The volume per atom of Na2Re2AsP (P4mm) was to be brought to 19.58 Å³, within 0.04 Å³, by choosing the biaxial strain in the (001) plane. Each run used PET-OMat-S in UPET. Runs were possible only at -1.5, 0, +1.5 and +3 %.

Run 1 was made at +1.5 % and gave 19.27 Å³. The value so far was too low. Since stretching a crystal usually gives it more volume, the next run used +3 %, which gave 19.60 Å³. This was close enough to 19.58 Å³ to end the search. In total it took two runs.